**Finding the biaxial strain in its plane that gives NbSe2 (single layer) a chosen mean nearest-neighbour distance**

We look for the biaxial strain in its plane at which the mean nearest-neighbour distance of NbSe2 (single layer) reaches 2.6036 Å, within 0.0008 Å, using r2SCAN in VASP. Any run has to use one of -0.5, 0, +0.5 and +1 %.

The first run, at 0 %, gives 2.6059 Å.

It is known that stretching a crystal usually moves its atoms apart. As the current value is too high, the search moves to -0.5 % and obtains 2.6018 Å.

The search ends without a match. Between the neighbouring settings -0.5 % and 0 % the results bracket 2.6036 Å, but both miss the tolerance. -0.5 % comes closest at 2.6018 Å. Interpolating linearly, the target would be reached at about -0.28 %.